This search looks for the pressure that gives Y2Al3BN6 (Cm) a lattice parameter a of 12.2096 Å, within 0.0100 Å. All runs use PBE in the unnamed code. Only a fixed set of settings is available for runs, namely 0, 1.5, 3, 4.5 and 6 GPa.

Our first run is at 0 GPa, with a result of 12.2692 Å.

We know that pressure usually shortens the lattice parameters. With the current value too high, that points toward 1.5 GPa, which comes out at 12.2098 Å. With that, the result is inside the tolerance and no further runs are needed.